The question is which of 10 crystals of space group P4/mmm has an elastic constant C11 of 332.67 GPa, to within 10.00 GPa. The elastic constant C11 is calculated for one candidate at a time with SevenNet-0 in SevenNet.

For each candidate, the volume per atom from previous calculations is listed below.

| candidate | volume per atom (Å³) |
|---|---|
| Zr3HfN4 | 12.147 |
| TiCrPb2O6 | 12.287 |
| Ca2TaSnO6 | 13.481 |
| ZrHf2NbN4 | 11.746 |
| LuYSn6 | 26.143 |
| PrLuSn6 | 26.688 |
| CoRuSi2 | 11.834 |
| FePbCO2 | 11.870 |
| Ba2HgPdO4 | 20.308 |
| CaCuO2 | 12.005 |

As a guide: in earlier results for crystals of space group P4/mmm, a larger volume per atom usually came with a lower elastic constant C11.

The calculation for FePbCO2, the first candidate, gives 131.44 GPa. The value falls short, so we pick ZrHf2NbN4, with a smaller volume per atom of 11.746 Å³. Result: 415.71 GPa. As the result is above the target, the next candidate should have a larger volume per atom. CoRuSi2, at 11.834 Å³, comes out at 238.94 GPa. Stopping here. The target was 332.67 GPa, and the results together with the guiding rule put the volume per atom between 11.746 Å³ and 11.834 Å³. No candidate still to be tried falls within that window. The nearest we got was ZrHf2NbN4's value of 415.71 GPa.